### Searching crystals that contain oxygen for a given band gap

The band gap is to be 4.22 eV, within 0.10 eV, for one of 12 crystals that contain oxygen. Candidates are calculated singly with HSE06@PBE, using GPAW. Structural relaxation had been carried out beforehand with PBE. Each candidate's mean atomic mass is already available and is listed here.

\begin{tabular}{lr}
\hline
candidate & mean atomic mass (u) \\
\hline
LaLuAl2O6 (P-3m1) & 46 \\
KLaZr2O6 (P4/mmm) & 46 \\
Mg3ZnO4 (Pmmm) & 25 \\
Zn2Al2GaInO8 (Cm) & 36 \\
Ba4Zr5SnO15 (Cmmm) & 55 \\
RbHf2AlS4O2 (Cmmm) & 63 \\
HfSi2SnO8 (P3) & 40 \\
TaPb2BiO6 (R-3) & 90 \\
Ca2Li2Mg2O5 (P-3m1) & 20 \\
GaPO4 (P3\_121) & 27 \\
Y2AsPO8 (I-4m2) & 34 \\
SiCO4 (Cc) & 17 \\
\hline
\end{tabular}

Earlier results for crystals that contain oxygen show that those with a higher mean atomic mass mostly have a smaller band gap. This guides the choice. Starting with LaLuAl2O6, the calculated band gap is 5.07 eV. Since the value exceeds the target, we choose a higher mean atomic mass: Ba4Zr5SnO15 (55 u), which gives 4.27 eV. The result agrees with the target of 4.22 eV within the tolerance, so this is the crystal sought.